Search over the shear strain between [100] and [010] for a target Fermi velocity of AuPd2 (Immm)

We searched for the shear strain between [100] and [010] that brought the Fermi velocity of AuPd2 (Immm) to 3.11 ×10⁵ m/s, within 0.01 ×10⁵ m/s, using PBEsol calculations performed with the unnamed code. The grid of settings comprised 0, +2.25, +4.5 and +6.75 % only.

At 0 %, the initial calculation yielded 2.98 ×10⁵ m/s.

Since the result from the extreme setting used first was too low, all remaining candidates lay on one side of it. The run with +2.25 % followed and yielded 3.00 ×10⁵ m/s.

The change was in the right direction but insufficient. Continuing to +6.75 % gave 3.10 ×10⁵ m/s.

The value was within the tolerance, and the search was complete after three runs.